The lattice parameter c of SrAl2Si2 (P-3m1) is to be brought to 7.39 Å, within 0.01 Å, by varying the pressure. Each run is an r2SCAN calculation in VASP. The accessible settings are limited to 0, 1, 2 and 3 GPa.

Starting at 0 GPa, the result is 7.44 Å. 2 GPa is chosen next, because the value is too high and pressure usually shortens the lattice parameters. It gives 7.35 Å. A straight line through the last two runs reaches the target at about 1.1 GPa. The nearest available setting is 1 GPa, which gives 7.39 Å. The target 7.39 Å is met within the tolerance, and the search ends.

The runs above, listed in the order in which they were carried out:

```json
[
  {"pressure (GPa)": 0, "c (Å)": 7.44},
  {"pressure (GPa)": 2, "c (Å)": 7.35},
  {"pressure (GPa)": 1, "c (Å)": 7.39}
]
```